The task is to pick out, from 10 crystals of space group Pbcn, one that has a band gap of 2.556 eV within 0.200 eV. We calculate the band gap for a single candidate at a time with LDA, run in CP2K.

We already know the mean atomic mass for all candidates, and it is listed below.

```json
[
  {"candidate": "Mo2C", "mean atomic mass (u)": 68},
  {"candidate": "TiO2", "mean atomic mass (u)": 27},
  {"candidate": "Ga2O3", "mean atomic mass (u)": 37},
  {"candidate": "Al2O3", "mean atomic mass (u)": 20},
  {"candidate": "Y2O3", "mean atomic mass (u)": 45},
  {"candidate": "SnO2", "mean atomic mass (u)": 50},
  {"candidate": "La2O3", "mean atomic mass (u)": 65},
  {"candidate": "Sc2O3", "mean atomic mass (u)": 28},
  {"candidate": "In2O3", "mean atomic mass (u)": 56},
  {"candidate": "MgSiO3", "mean atomic mass (u)": 20}
]
```

A helpful pattern comes from earlier results for crystals of space group Pbcn: when the mean atomic mass is higher, the band gap is mostly smaller. We use this to decide where to look.

For Sc2O3, the first candidate, the result is 3.559 eV.

Since the result is too high, the next candidate should have a higher mean atomic mass. Ga2O3, at 37 u, gives 2.492 eV.

That is close enough to 2.556 eV, which makes this crystal the one we wanted. We needed two runs to find it.